Selecting from crystals of space group P3m1 by elastic constant C11

To find an elastic constant C11 of 193.4 GPa within 10.0 GPa among 13 crystals of space group P3m1, candidates are calculated one at a time with SevenNet-0 in SevenNet. Previously calculated volumes per atom of the candidates are given in the table below.

```
candidate   volume per atom (Å³)
Li3LaSeC                  16.021
AlCuTe2                   28.026
InAg2Au                   19.687
NbCr2CN2                   9.636
TiCrC                     11.513
Mg6TeSeS4                 25.413
AlGa3In2N6                12.935
TiMoC                     12.834
ZnInNiAs                  17.912
MgNiCu                    13.707
NbVCN                     10.424
ZrVCN                     11.080
Co2RhMo                   13.057
```

For crystals of space group P3m1, earlier results indicate that the elastic constant C11 is mostly lower where the volume per atom is larger. This guides the choice.

1. AlCuTe2 comes first and gives 71.6 GPa.
2. Too low. The next candidate has a smaller volume per atom: InAg2Au, at 19.687 Å³, gives 72.0 GPa.
3. Since the result is too low, we turn to a smaller volume per atom and take MgNiCu (13.707 Å³). It gives 138.4 GPa.
4. The value falls short of the target, so ZrVCN, with a smaller volume per atom of 11.080 Å³, comes next and gives 396.9 GPa.
5. From the last two results, a straight line suggests a volume per atom of about 13.148 Å³. Co2RhMo, with 13.057 Å³, is nearest among the rest and gives 271.3 GPa.

The search stopped without a match. A volume per atom between 13.057 Å³ and 13.707 Å³ would be expected from the results and the guiding rule, but no candidate left to try falls in that range. The value closest to it was 138.4 GPa, obtained for MgNiCu.